The question is which of 12 elemental crystals has a Drude plasma energy of 7.87 eV, within 0.10 eV. The Drude plasma energy is calculated for one candidate at a time with LDA in FLEUR MaX-R8.1. Geometries were taken from a previous relaxation with PBEsol. Values of Fermi velocity known from earlier calculations are listed below for each candidate:

| candidate | mean Fermi velocity (×10⁵ m/s) |
|---|---|
| In (hcp) | 13.312 |
| Zr (fcc) | 5.093 |
| Li (bcc) | 8.192 |
| Au (fcc) | 13.292 |
| Re (fcc) | 7.461 |
| W (bcc) | 8.294 |
| Cu (fcc) | 10.930 |
| Ag (fcc) | 14.179 |
| Pt (fcc) | 4.356 |
| Re (hcp) | 5.646 |
| K (bcc) | 8.216 |
| Ti (fcc) | 3.614 |

Earlier results for elemental crystals indicate that those with a higher Fermi velocity mostly have a higher Drude plasma energy, and the choice was guided by this.

1. The first candidate is Ag, for which a Drude plasma energy of 9.21 eV is obtained.
2. The value is too high. A candidate with a lower Fermi velocity, Au at 13.292 ×10⁵ m/s, was calculated next and yields 8.92 eV.
3. A linear estimate from the last two results places the target near a Fermi velocity of 10.080 ×10⁵ m/s. The closest remaining candidate is Cu, at 10.930 ×10⁵ m/s, which gives 9.13 eV.
4. With Cu, the value moved away from the target, which the rule of thumb did not predict. Fermi velocity therefore does not account for everything, and more candidates are tried. As the result is above the target, K was chosen next for its lower Fermi velocity (8.216 ×10⁵ m/s). This gives 4.24 eV.
5. This is too low, so a crystal with a higher Fermi velocity is taken next: W, with a Fermi velocity of 8.294 ×10⁵ m/s. It gives 7.96 eV.

This is therefore the crystal that was being looked for, with the target of 7.87 eV met within tolerance.